Calculations with PET-OMAD-S in UPET are used to find the biaxial strain in the (001) plane that brings the strain normal to the plane of NiCu4Ag2Pt (P4/mmm) to -1.487 %, within 0.400 %. Calculations are available only at the following settings: -2.4, -1.2, +1.2 and +2.4 %.

The first run, at +2.4 %, gives -3.236 %. The result is too low, and because a crystal that is stretched in a plane usually gets thinner across it, the next setting is +1.2 %. It yields -1.748 %. The result meets the target of -1.487 % within the tolerance, so no further run is needed. The search took two runs.